We want to find the pressure at which the maximum zone-centre phonon frequency without LO shift of BiFeO3 (R3c) reaches 562 cm⁻¹, within 2 cm⁻¹. To answer this, we run PBEsol calculations in the unnamed code. Only the following settings can be computed: 0, 2.5, 5, 7.5 and 10 GPa.

We start with 5 GPa and obtain 586 cm⁻¹.

Since the result is too high and one run does not show which way to move, a second run follows at 0 GPa. It yields 562 cm⁻¹. The result is within the tolerance of the target value, so no further runs are needed. In total the search took two runs.